Screening crystals that contain indium for a target band gap

We searched among 13 crystals that contain indium for one with a band gap of 1.61 eV, within 0.07 eV, calculating the band gap with G0W0@HSE06 in VASP 6.6.1 for one candidate at a time. All calculations were performed on structures that had previously been relaxed with r2SCAN.

The known values of the mean atomic mass for the candidates are collected in the following table.

```
candidate   structure  mean atomic mass (u)
AlInSbAs         P3m1                  84.6
CuInS2          I-42d                  60.6
InAgS2           R-3m                  71.7
InCu2BS4          I-4                  47.6
In2CdGeP4       I-42m                  67.3
NbInO4           P2/c                  45.3
InCu2BTe4         I-4                  95.4
Ga2InAs2P        Imm2                  72.5
Ga2InAg3S6       C2/m                  64.2
Sc2AlInN4          Cm                  36.0
Ga3InP4         P-43m                  56.0
GaIn2Ag3S6       C2/m                  67.9
AlInAsP          P3m1                  61.9
```

Since earlier results for crystals that contain indium show that a smaller band gap is mostly found where the mean atomic mass is higher, the search was directed accordingly.

1. The first candidate, Ga2InAg3S6, gives a band gap of 2.19 eV.
2. As the value lies above the target, the search continued with Ga2InAs2P, which has a higher mean atomic mass of 72.5 u and gives 1.63 eV.

Its value matches the target of 1.61 eV within the tolerance, so this is the crystal that was sought.